The aim was to find which of 15 crystals of space group P-3m1 had an elastic constant C11 of 330.85 GPa, within 10.00 GPa. The elastic constant C11 was calculated for one candidate at a time with PET-OMat-S in UPET.

For reference, the candidates' volumes per atom from earlier calculations were as follows.

\begin{tabular}{lr}
\hline
candidate & volume per atom (Å³) \\
\hline
HfTi3AlN3 & 12.03 \\
In2CuAu & 21.30 \\
CsMo2BiO8 & 23.20 \\
Mg4CdSnO6 & 11.34 \\
Hf5TaSi2C4 & 14.32 \\
VCrBi2 & 23.06 \\
MnCo2RuSn2 & 14.78 \\
Al2PN & 11.90 \\
TaNbN2 & 11.02 \\
Co3B & 9.60 \\
RuMoN2 & 9.92 \\
Sm2TeS2 & 28.22 \\
MnCrSe2 & 18.87 \\
ZrHfNbN3 & 11.60 \\
AuSn2Sb & 27.60 \\
\hline
\end{tabular}

Earlier results for crystals of space group P-3m1 showed that those with a larger volume per atom mostly had a lower elastic constant C11. This trend guided the choice of candidates.

The first calculation, for TaNbN2, returned 502.93 GPa. Above target, so the search moved to a larger volume per atom: MnCrSe2 (18.87 Å³) gave 76.01 GPa. The last two results, joined by a straight line, pointed to a volume per atom of about 14.18 Å³. Among the remaining crystals, Hf5TaSi2C4 was closest at 14.32 Å³, giving 330.28 GPa. This crystal met the target, so the search stopped here.